A target maximum atomic spin moment among crystals of space group Fmm2 that contain boron

Let's search 8 crystals of space group Fmm2 that contain boron for one whose maximum atomic spin moment comes to 1.848 μB, within 0.020 μB, calculating one candidate at a time with PBEsol in GPAW 26.7.0.

So we start from what earlier calculations give for the density of states near the Fermi level of each candidate:

| candidate | DOS within 0.2 eV of the Fermi level (states/eV per atom) |
|---|---|
| Fe3PdB2 | 0.60 |
| Fe3CoB2 | 0.72 |
| FeCoNi2B2 | 0.94 |
| FeCo2NiB2 | 1.02 |
| Co3PdB2 | 1.16 |
| Fe3PtB2 | 0.59 |
| FeCoPt2B2 | 0.71 |
| MnFe3B2 | 0.99 |

Going by earlier results for crystals of space group Fmm2 that contain boron, those whose density of states near the Fermi level is higher mostly have a maximum atomic spin moment that is smaller. That steers the next pick.

We start with MnFe3B2, whose maximum atomic spin moment comes out as 1.630 μB. This undershoots. The search turns to FeCoNi2B2, whose density of states near the Fermi level is lower at 0.94 states/eV per atom. The result is 1.814 μB. Below the target. Next is Fe3CoB2, whose density of states near the Fermi level is lower at 0.72 states/eV per atom, giving 1.829 μB. This is the crystal that meets 1.848 μB, and we stop.